Among 8 crystals of space group P31m, we look for one whose effective electron mass is 0.33 mₑ, to within 0.01 mₑ. Each candidate is calculated in turn with r2SCAN+D3(BJ), using VASP. We begin from the band gap of the candidates, available from earlier calculations and listed below.

| candidate | band gap (eV) |
|---|---|
| Hf3Se5S | 0.91 |
| Mg3I5Cl | 4.29 |
| GeSn2Pb3P6 | 0.79 |
| Sn3Se5S | 1.05 |
| Mg3ICl5 | 5.52 |
| SiGeBi2Te6 | 0.79 |
| Ge2SnPb3P6 | 0.60 |
| Al3Ga3Sb2As3P | 1.24 |

Within crystals of space group P31m, earlier results show a larger band gap mostly paired with a larger effective electron mass, and this is what guides the choice here. The search starts with Sn3Se5S. Its effective electron mass is 0.35 mₑ. The result lies above the target. We therefore turn to a crystal with a smaller band gap, namely GeSn2Pb3P6 (0.79 eV), and obtain 0.33 mₑ. Since the result is within the tolerance, the search has found its crystal.